Reaching a set band gap in LiCuCl2 (R-3m) by changing the pressure

Target: a band gap of 2.25 eV for LiCuCl2 (R-3m), with a tolerance of 0.04 eV. We vary the pressure and calculate each case with PW91 in GPAW. Any run has to use one of 0, 3, 6, 9 and 12 GPa. Settings in between are not available.

Starting from 0 GPa, we obtain 1.78 eV. The first run used a setting at the end of the range. Its result was too low. Only settings on one side remain. The next run uses 3 GPa. It gives 2.03 eV. From the last two runs, a straight line gives about 5.6 GPa. Closest available is 6 GPa, which gives 2.25 eV. That lands within the tolerance around the target 2.25 eV, and we stop.